This search covered 13 crystals of space group I4mm and sought a formation energy of -1.338 eV/atom, within 0.050 eV/atom. Each candidate was calculated individually with PET-OMAD-S using UPET.

Values of the mean nearest-neighbour distance from earlier calculations were available for all candidates and are given below.

```
candidate    mean nearest-neighbour distance (Å)
MgSnPbS3                                   2.598
Pt6SbAs                                    2.699
GaCuRu                                     2.538
ZnPb2TeS2                                  2.697
CuAgSn                                     2.720
CdSnPbSe3                                  2.805
CdSnPbS3                                   2.649
MgCdSn2PbS5                                2.654
Sc3AlInN5                                  2.128
Zr2NbCN2                                   2.226
ZrHf2C2N                                   2.278
VW3Si7Ge                                   2.561
CdSnPbTe3                                  3.025
```

Among crystals of space group I4mm, a larger mean nearest-neighbour distance had mostly gone with a higher formation energy in earlier results, and this was used to select the next candidate.

The calculation for GaCuRu, the first candidate, yielded -0.027 eV/atom. This result was too high, so a crystal with a smaller mean nearest-neighbour distance was taken next: Zr2NbCN2, with 2.226 Å, gave -1.417 eV/atom. A straight line through the last two results placed the target at a mean nearest-neighbour distance of about 2.244 Å. Of the remaining candidates, ZrHf2C2N came closest, with 2.278 Å, and gave -1.361 eV/atom. This value fell within the tolerance, so the crystal was accepted and the search was concluded.